Here we search for one setting. What biaxial strain in the (110) plane brings the density of Si2GeSn (P-4m2) to 4.244 g/cm³? We accept any result within 0.004 g/cm³. The runs use UPET with PET-MAD-S 1.6. Keep in mind that we cannot pick any setting we like. Runs exist for -1, -0.5, 0, +0.5 and +1 % and nothing else.

Our starting point is 0 %. There the value is 4.224 g/cm³.

Physics tells us that stretching a crystal usually lowers its density. The value is too low, so we step to −0.5 %. The result is 4.245 g/cm³. That meets the tolerance. No further runs are needed.